To find a transverse speed of sound of 2.4 km/s, within 0.1 km/s, among 8 crystals that contain barium, I ran MACE-MPA-0 calculations in MACE 0.3.16 for one candidate after another.

Earlier calculations provide the volume per atom for every candidate, as shown in the following table.

| candidate | volume per atom (Å³) |
|---|---|
| BaCuGe3 (Fmm2) | 22.0 |
| BaSrSb2O6 (Cm) | 15.4 |
| Ba2NbFeO6 (Fm-3m) | 13.9 |
| BaInAuAs2 (P3m1) | 28.5 |
| BaNb2PbO6 (P4mm) | 14.2 |
| Ba10Al10InSn (Pmm2) | 32.7 |
| Ba2SrTi3O9 (P3m1) | 13.1 |
| Ba3ZrHf2O9 (P4/mmm) | 15.1 |

Among crystals that contain barium, a larger volume per atom has generally gone together with a lower transverse speed of sound in earlier results. The selection here is guided accordingly. Starting with Ba2NbFeO6, the result is 3.3 km/s. Since the result is above the target, I chose a crystal with a larger volume per atom, namely BaInAuAs2 (28.5 Å³), which gave 1.6 km/s. A linear estimate from the last two results points to a volume per atom near 21.6 Å³. The closest remaining candidate is BaCuGe3, at 22.0 Å³, which gives 1.9 km/s. The value is too low. Moving to a smaller volume per atom, the next candidate was BaSrSb2O6, with 15.4 Å³, and it gave 2.4 km/s. This crystal is therefore the one that was sought.